The aim here is to find the pressure at which Zr3NbO8 (I4/mmm) has a change in volume per atom of -2.27 %, to within 0.09 %. The runs were done with PET-OMAD-S in UPET 0.3.1. Calculations are available only at the following settings: 1.5, 3, 4.5 and 6 GPa.

At 3 GPa, the starting point, the result is -1.18 %. The result lies above the target. To learn which way to move, a second run was made at 1.5 GPa, and it gives -0.60 %. A straight line through the last two runs reaches the target at about 5.8 GPa. The nearest available setting is 6 GPa, which gives -2.32 %. That is close enough to the target of -2.27 %, and the search ends.